The lattice parameter b of La4S3O3 (P2/m) as a function of pressure, with a search for a target value

Using PBEsol in VASP 6.6.1, I searched for the pressure that gives La4S3O3 (P2/m) a lattice parameter b of 3.864 Å, within 0.002 Å. The available settings are 0, 1.5, 3, 4.5 and 6 GPa, and I have no runs between them.

The run at 0 GPa comes first and gives 3.891 Å. The value so far is too high. Since pressure usually shortens the lattice parameters, I moved to 1.5 GPa, which gave 3.882 Å. From a straight line through the last two points, the target should lie at about 4.5 GPa. The closest setting I can use is 4.5 GPa, and it gives 3.863 Å. That is close enough to the target of 3.864 Å, and the search ends here.